The task is to find the strain along [110] under uniaxial stress at which the Fermi velocity of AlCu (P4/mmm) reaches 9.414 ×10⁵ m/s, within 0.010 ×10⁵ m/s, using PBEsol calculations in SIESTA 5.4.2. Runs are possible at -2.25, -1.5, -0.75 and 0 % only, so the answer has to be one of these settings.

The search begins at 0 %, with a result of 9.573 ×10⁵ m/s. A value above the target came from the very first run, which used an extreme setting. Only the settings on the opposite side are left, and −1.5 % is tried next, giving 9.410 ×10⁵ m/s. With this value inside the tolerance, the search stops after two runs.